**Biaxial strain in the (010) plane and the minimum optical phonon frequency of BN (Fmm2)**

Calculations with rev-vdW-DF2 in VASP were used to find at which biaxial strain in the (010) plane the minimum optical phonon frequency of BN (Fmm2) came to 735.4 cm⁻¹, within 0.7 cm⁻¹. The calculations could be set up only at the following settings: -1.5, -0.75, 0, +0.75 and +1.5 %.

The search began at 0 %, which gave 744.5 cm⁻¹.
The value was above the target. With only one run the direction was unknown, so a second run followed at +0.75 %, giving 747.5 cm⁻¹.
From the last two runs, a linear estimate placed the target near -2.28 %. The closest setting that could be used was -1.5 %, where the value was 735.2 cm⁻¹.
That value was close enough to 735.4 cm⁻¹, and the search stopped there, having taken three runs.